Here's the question. At what biaxial strain in the (100) plane does the volume per atom of HfPtSe4 (C2/m) reach 23.33 Å³, within 0.03 Å³? We answer it with rev-vdW-DF2 calculations in VASP 6.6.1. The choices are -1.5, -1, -0.5 and 0 %. Those are the only settings we can run.

Let's begin at 0 %. We get 23.52 Å³. Our value is too high. Because stretching a crystal usually gives it more volume, the next step is -0.5 %. It gives 23.39 Å³. Good direction. Not enough, though. We push on to -1 % and get 23.25 Å³. So the search ends without a match. The target is 23.33 Å³. It sits between -1 % and -0.5 %. There is no setting between those two. The best we have is -0.5 %, which gives 23.39 Å³. A linear estimate puts the target at about -0.71 %.